I looked for the biaxial strain in the (0001) plane at which GaAlN2 (P3m1) has a mean nearest-neighbour distance of 1.920 Å, within 0.002 Å. The runs used PET-OMAD-S in UPET. The calculations can only be done at 0, +1, +2 and +3 %, so those are the values to pick from.

I began with a run at 0 %. It came out at 1.910 Å. The value so far is too low. We know that stretching a crystal usually moves its atoms apart. So I tried +2 % next. It gives 1.925 Å. Drawing a straight line through the last two points gives about +1.3 %. The closest I could run was +1 %, which gave 1.917 Å. Neither +1 % nor +2 % is within the tolerance, though 1.920 Å lies between their results. They are neighbours, so nothing is left to try. The nearer one is +1 %, at 1.917 Å. A linear estimate gives about +1.4 %.